For BaCaMg2Zn2 (Amm2), the share of Mg replaced by Li is sought at which the lattice parameter a comes to 9.5553 Å (within 0.0300 Å). Calculations with PBE in SIESTA were used for this. Runs can only be performed at the following settings: 0, 25, 50, 75 and 100 %.

Starting at 0 %, the result is 9.6510 Å. The first run was made at an extreme of the available settings, and its result was too high. Only settings on one side therefore remain, so 50 % was tried next. This gave 9.6059 Å. Moving in the same direction, a run at 75 % was made, since the last step did not go far enough. It yields 9.4763 Å. The search ends without a match. The settings 50 % and 75 % are neighbours and bracket the target of 9.5553 Å, yet both results lie outside the tolerance. 50 % comes closest, giving 9.6059 Å, and linear interpolation places the target at about 60 %.